At which biaxial strain in the (0001) plane does the band gap of Zn2GeSnO6 (R3) reach 1.330 eV, within 0.010 eV? This is answered with PBEsol calculations in VASP. Calculations can be carried out only at the following settings: -1.6, -0.8, 0, +0.8 and +1.6 %.

The search starts at -1.6 %, which gives 1.457 eV. With the first run at the end of the available range and its result too high, all remaining candidates lie on one side. -0.8 % is tried next and gives 1.423 eV. Using a straight line through the last two runs, the estimate is about +1.39 %. The nearest setting, +1.6 %, yields 1.260 eV. Next, a linear estimate through the last two runs gives about +0.57 %, so the run is made at +0.8 %, the nearest available. It gives 1.326 eV. This is within the tolerance of the target, and the search ends.